Among 13 crystals of space group I-4m2 that contain nitrogen, which one reaches an effective hole mass of 0.191 mₑ, within 0.030 mₑ? We calculate the effective hole mass with PBEsol in Quantum ESPRESSO, candidate by candidate.

Earlier calculations give the minimum direct gap of each candidate. The table lists these values.

| candidate | minimum direct gap (eV) |
|---|---|
| GaB2PN2 | 0.809 |
| Sc2AlInN4 | 1.536 |
| AlIn2N3 | 0.464 |
| YAl2In2N5 | 1.022 |
| Sc2AlN3 | 2.354 |
| AlB2PN2 | 1.103 |
| Mg4PNCl2 | 1.755 |
| ScAlIn2N4 | 1.258 |
| ZrBN2Cl | 2.829 |
| HfBN2Cl | 3.213 |
| Al2GaP2N | 0.350 |
| YSc2InN4 | 0.687 |
| Al2GaIn2N5 | 0.997 |

The trend holds within crystals of space group I-4m2 that contain nitrogen. Earlier results link a larger minimum direct gap to a larger effective hole mass in most cases. So the minimum direct gap guides the choice.

1. The search begins with YAl2In2N5, which gives 0.751 mₑ.
2. We are above the target. We pick a crystal with a smaller minimum direct gap. That is AlIn2N3, with 0.464 eV, and it gives 0.182 mₑ.

This is the crystal we were looking for. Its result matches the target, 0.191 mₑ.